The biaxial strain in the (0001) plane is varied until the calculated density of Co2Ni2Cu (R-3m) comes within 0.040 g/cm³ of 9.305 g/cm³. All runs use PBEsol in the unnamed plane-wave code. Runs are restricted to the settings -3, -1.5, 0, +1.5 and +3 %.

The initial run is made at +3 % and gives 9.002 g/cm³. At this stage the result was too low. It is known that stretching a crystal usually lowers its density. Accordingly, the search moved to 0 %, where the calculated value was 9.388 g/cm³.

The target lies between the results at 0 % and +3 %, so the next run is made at +1.5 %, between them. It gives 9.191 g/cm³. No available setting met the tolerance. The target of 9.305 g/cm³ lies between the results for the neighbouring settings 0 % and +1.5 %, but neither falls within the tolerance. The closer of the two is 0 %, with 9.388 g/cm³. Linear interpolation between the two results places the target at about +0.6 %.

The runs described above are listed in the following table in the order in which they were carried out.

```
strain (%),density (g/cm³)
3,9.002
0,9.388
1.5,9.191
```